Finding the biaxial strain in the (100) plane at which Zn3Ni3AuPt (P-4m2) reaches a target density

To find the biaxial strain in the (100) plane at which the density of Zn3Ni3AuPt (P-4m2) is 12.01 g/cm³, within 0.01 g/cm³, I ran a series of calculations with PET-OMat-S in UPET 0.3.1. Runs are possible only at -1.6, -0.8, 0, +0.8 and +1.6 %, so that is the set of settings to choose from.

The first setting was 0 %, with a result of 11.88 g/cm³.

Since the value was too low and stretching a crystal usually lowers its density, the sensible next step was -0.8 %. It gave 11.94 g/cm³.

From a linear estimate based on the last two runs, the target should lie near -1.73 %, so I went to the nearest available setting, -1.6 %, and got 12.01 g/cm³.

Since this lies within the tolerance, the search was complete after three runs.